### Finding a crystal with a given band gap among crystals that contain gallium

We want to find, among 11 crystals that contain gallium, one with a band gap of 1.13 eV, give or take 0.10 eV. Candidates are calculated one after another with PBEsol+D3 in SIESTA.

We already have the volumes per atom of all the candidates from earlier work:

| candidate | structure | volume per atom (Å³) |
|---|---|---|
| AlGa4As4P | Cm | 22.3 |
| GaInSb2 | R3m | 31.5 |
| GaIn2P3 | I-4m2 | 23.5 |
| Ga6SbAs2P3 | Cm | 22.2 |
| GaBN2 | P-4m2 | 8.4 |
| GaAlN2 | P-4m2 | 10.9 |
| GaAg2BTe2Se2 | C2 | 23.8 |
| GaIn2As3 | I-4m2 | 26.4 |
| GaInSb2 | F-43m | 31.5 |
| AlGa2As3 | P3m1 | 22.7 |
| GaAg2BSe4 | I-4 | 21.3 |

Earlier results for crystals that contain gallium show that those with a larger volume per atom mostly have a smaller band gap, which guides the choice.

1. For GaIn2As3, the first candidate, the calculated band gap is 0.00 eV.
2. Too low, then, so we look for a smaller volume per atom and pick GaAg2BSe4 (21.3 Å³). The result is 1.08 eV.

This is the crystal in question, found after two runs.